Using UPET and PET-OMat-S+D3(BJ), we sought the pressure at which the volume per atom of TaAsF8 (Cmmm) comes to 13.83 Å³, with a tolerance of 0.08 Å³. Runs are available only at 0, 0.5, 1, 1.5 and 2 GPa.

The run at 0 GPa comes first and gives 15.22 Å³. So far the result is too high, and pressure lowers the volume per atom. The search therefore moves to 1 GPa, with 14.15 Å³.

A linear estimate from the last two runs puts the target at about 1.30 GPa, so we run the closest setting, 1.5 GPa, and get 13.84 Å³. That matches 13.83 Å³ within tolerance, so the search stops here, after three runs.